Among 8 crystals of space group Pnnm, we want one whose minimum direct gap is 6.6 eV, within 0.1 eV. The minimum direct gap is calculated for each candidate in turn, with HSE06@PBE in GPAW. Before these calculations, the structures were relaxed with a different method, PBE. The mean atomic mass of each candidate is already known and is listed below.

| candidate | mean atomic mass (u) |
|---|---|
| PtO2 | 76 |
| InS | 73 |
| KNa2AuO2 | 52 |
| Mg3B2S6 | 26 |
| La4S3N2 | 76 |
| Al2SiO5 | 20 |
| Al2O3 | 20 |
| MoP2O8 | 26 |

Earlier results for crystals of space group Pnnm show that a higher mean atomic mass mostly goes with a smaller minimum direct gap. We use that to guide the choice.

The first candidate is InS, and its minimum direct gap comes out at 2.4 eV. Too low. Next is Al2SiO5, whose mean atomic mass is lower at 20 u, and it gives 6.7 eV. That matches the target of 6.6 eV, and the search ends with this crystal.